Find one of 14 crystals that contain hafnium whose Young's modulus is 228.8 GPa, within 8.0 GPa. You compute the candidates one after another using MACE-MPA-0+D3(BJ) in MACE 0.3.16. For each candidate we already know the volume per atom from previous calculations, as the table shows.

\begin{tabular}{lrr}
\hline
candidate & structure & volume per atom (Å³) \\
\hline
HfSeS & P3m1 & 22.7 \\
Zr5HfSi2O16 & I-4m2 & 10.8 \\
ZrHfCl8 & P-1 & 28.1 \\
Ba3Hf2SnO9 & P4/mmm & 14.5 \\
BaSrHfTiO6 & P4/mmm & 13.4 \\
Zr2HfTiO8 & C222 & 13.8 \\
ZrHfSeS3 & P3m1 & 22.4 \\
HfTeO4 & Cmmm & 13.5 \\
HfSiGe2N4O2 & P1 & 14.4 \\
BaHfAl2O6 & P4/mmm & 10.6 \\
Mg4HfTiSe8 & P222\_1 & 23.8 \\
Ba2ZrHf3Sn2O12 & Cm & 14.7 \\
Ba3HfTi2O9 & Amm2 & 13.7 \\
HfTiPb2O6 & Fm-3m & 13.2 \\
\hline
\end{tabular}

Among crystals that contain hafnium, those with a larger volume per atom mostly have a lower Young's modulus in earlier results, and this guides our choice.

1. You start with Mg4HfTiSe8, which gives 44.5 GPa.
2. That is too low, so the next candidate has a smaller volume per atom: Zr5HfSi2O16, with 10.8 Å³. It gives 228.8 GPa.

That matches the target of 228.8 GPa, and the search ends after two runs.